# Status of the search among crystals of space group I-4m2 for a wanted effective electron mass

This search covers 9 crystals of space group I-4m2. The target is an effective electron mass of 0.08 mₑ, with a tolerance of 0.01 mₑ, and I calculate the candidates singly with LAK in VASP. Before these calculations, the structures had been relaxed with PBE.

Here are the known values of the band gap for the candidates, taken from earlier calculations.

| candidate | band gap (eV) |
|---|---|
| YSc2InN4 | 1.4 |
| HfSi2SnO8 | 3.6 |
| Al2Ga3Sb5 | 0.9 |
| Al2Ga3P5 | 2.3 |
| La3Ge2N3O4 | 1.0 |
| La3Ti2N3O4 | 1.6 |
| Al2Ga3As5 | 1.6 |
| HfSi2GeO8 | 2.1 |
| Al2Ga3N5 | 3.2 |

For crystals of space group I-4m2, the effective electron mass is mostly larger where the band gap is larger, according to earlier results. This guided my choice.

The first candidate is La3Ti2N3O4, with an effective electron mass of 0.54 mₑ. The value is above the target. I therefore chose Al2Ga3Sb5, with its smaller band gap of 0.9 eV, and got 0.06 mₑ. Drawing a straight line through the two latest results suggests a band gap of roughly 0.9 eV. The closest remaining crystal is La3Ge2N3O4, at 1.0 eV, which yields 0.32 mₑ. At this stage I have no further candidate to try. According to my results and the rule behind the search, the band gap of the wanted crystal should be between 0.9 eV and 1.0 eV, and none of the untried crystals lies there. The closest I reached was 0.06 mₑ, for Al2Ga3Sb5.